# Which biaxial strain in the (100) plane gives Zr2Ti2CoPt (C2/m) the right mean nearest-neighbour distance

Here we're looking for the biaxial strain in the (100) plane that gives Zr2Ti2CoPt (C2/m) a mean nearest-neighbour distance of 2.699 Å, within 0.001 Å. The calculations are done with PET-OMat-S in UPET 0.3.1. The runs are limited to -2, -1, 0, +1 and +2 %, with nothing in between.

Our first run is at -2 %, and it comes out at 2.709 Å.
Too high on the first try, and that was at the end of the range, so there is nothing further in that direction. We go to 0 %, which comes out at 2.704 Å.
From a straight line through the last two runs, the target should be around +2.0 %. We run at +2 %, the nearest available setting, and get 2.694 Å.
A straight line through the last two runs hits the target at about +1.0 %. The nearest setting we can use is +1 %, which gives 2.699 Å.
This result meets the target within the tolerance, and with four runs made, we're finished.